We set out to find which strain along [110] under uniaxial stress gives FeSi (P2_13) a density of 6.56 g/cm³, within 0.01 g/cm³, by calculating with HSE06 in VASP 6.6.1. Only certain settings are open to the calculations here, namely -1.5, 0, +1.5 and +3 %.

The opening run is made at 0 % and returns 6.62 g/cm³. At this point the value is too high. It is well established that stretching a crystal usually lowers its density, so +1.5 % is the sensible next step. It gives 6.56 g/cm³. Close enough to the target of 6.56 g/cm³, that result ends the search.